For Si3GeO8 (C2), the biaxial strain in the (001) plane giving a minimum direct gap of 5.499 eV (within 0.005 eV) is determined by a series of r2SCAN runs in GPAW 26.7.0. Relaxation of the structures had been carried out beforehand with PBEsol. No settings other than -1.6, -0.8, 0, +0.8 and +1.6 % were considered in the runs.

Starting at 0 %, a value of 5.537 eV is obtained. The value exceeds the target, but the direction of change cannot be told from a single run. A further run at -0.8 % gives 5.558 eV. The target is estimated at about +1.45 % by a straight line through the last two points. A run at +1.6 %, the nearest available setting, gives 5.490 eV. The target lies between the results at 0 % and +1.6 %, so +0.8 %, which lies between them, is tried next. It gives 5.514 eV. The results for the neighbouring settings +0.8 % and +1.6 % bracket the target of 5.499 eV, and no setting in between is available. Neither is within the tolerance. +1.6 % is closest, with 5.490 eV. By linear interpolation the target corresponds to about +1.30 %.

Each run described above is listed in the table, in order of execution.

```
strain (%)  minimum direct gap (eV)
0                             5.537
-0.8                          5.558
1.6                           5.490
0.8                           5.514
```